In this search, the setting that changes is the biaxial strain in the (10-10) plane, and the goal is a density of 4.586 g/cm³ for AlGa2As3 (P3m1), within 0.008 g/cm³. All runs use PBE in GPAW. The calculations can only be carried out at a fixed set of settings, namely -2.4, -1.6, -0.8 and 0 %.

Starting at 0 %, the calculation returns 4.540 g/cm³. With the current result too low, physics offers a clear hint: stretching a crystal usually lowers its density. Following that hint, the search moves to -0.8 %, which gives 4.591 g/cm³. The target of 4.586 g/cm³ has now been reached closely enough, and the search finishes after two runs.